Target minimum direct gap within crystals that contain boron

Among 10 crystals that contain boron, one with a minimum direct gap of 4.781 eV within 0.200 eV is sought. PBEsol calculations in the unnamed code, one candidate at a time. Known mean nearest-neighbour distances of the candidates, taken from earlier calculations, are listed below.

```
candidate          mean nearest-neighbour distance (Å)
AuBS2 (I-42d)                                    2.075
Sr2MgB2O6 (C2/m)                                 1.660
LaBO3 (Pnma)                                     1.585
AlBO3 (R-3c)                                     1.491
ScGa2BN4 (Cm)                                    1.768
BaGaBO3F2 (P-62c)                                1.767
B4Sb3As (Amm2)                                   2.166
AlBN2 (R3m)                                      1.641
ScIn2BN4 (Cm)                                    1.836
InCu2BSe4 (I-4)                                  2.227
```

Earlier results for crystals that contain boron show that a larger mean nearest-neighbour distance mostly goes with a smaller minimum direct gap. This guides the choice of candidates.

1. First candidate: ScIn2BN4, 0.654 eV.
2. Since the target is undershot, the next candidate is LaBO3, whose mean nearest-neighbour distance is smaller at 1.585 Å, and it returns 4.766 eV.

Close enough to 4.781 eV, so this is the crystal sought.